Finding the biaxial strain in the (0001) plane that gives ZrMoCN (P-3m1) a target mean nearest-neighbour distance

At which biaxial strain in the (0001) plane does the mean nearest-neighbour distance of ZrMoCN (P-3m1) come to 2.2399 Å, within 0.0030 Å? Calculations with PET-MAD-S 1.6 in UPET 0.3.1 answer this. The data set covers -3, -1.5, 0, +1.5 and +3 % and no intermediate settings.

Starting at -3 % gives a value of 2.2276 Å.

So far the result is too low, and stretching a crystal usually moves its atoms apart. This points to 0 % as the next setting. It gives 2.2532 Å.

By a linear estimate from the last two runs, the target lies at about -1.6 %. Running at -1.5 %, the nearest available setting, gives 2.2404 Å.

That result is close enough to 2.2399 Å, and the search stops after three runs.